Which of 9 films with (100) faces has an ionisation energy of 4.69 eV, within 0.05 eV? The ionisation energy is calculated with PBEsol in VASP, one candidate at a time. For each candidate, the mean nearest-neighbour distance is available from earlier calculations, as listed here.

| candidate | crystal structure | film | mean nearest-neighbour distance (Å) |
|---|---|---|---|
| CdHg4S5(100) | Imm2 | 4.2 Å | 2.4570 |
| Te2Se(100) | C2 | 14.4 Å | 2.6603 |
| ZnCd2SeS2(100) | I-4m2 | 4.1 Å | 2.3734 |
| MgZn3Hg2O6(100) | C2 | 15.2 Å | 1.9787 |
| GaInAs2(100) | – | 12 Å, As at the surface | 2.4847 |
| ScTaO4(100) | I-4m2 | 5.9 Å | 1.9309 |
| Al2GaP2N(100) | Imm2 | 9.0 Å | 2.1212 |
| MgGeO3(100) | C2/m | 21.3 Å | 1.8674 |
| HfO2(100) | P4_2/nmc | 3.6 Å | 1.9741 |

Earlier calculations on films with (100) faces show that the ionisation energy mostly decreases as the mean nearest-neighbour distance increases. This rule, which we apply only to films with (100) faces, guides the choice.

A calculation for ZnCd2SeS2(100) comes first and yields 5.65 eV. This is too high, so we turn to a crystal with a larger mean nearest-neighbour distance: GaInAs2(100), with 2.4847 Å. It gives 5.00 eV. Too high. We therefore choose Te2Se(100), whose mean nearest-neighbour distance is larger (2.6603 Å), and find 4.68 eV. The result fits the target of 4.69 eV, so this is the crystal we wanted. In all, the search took three runs.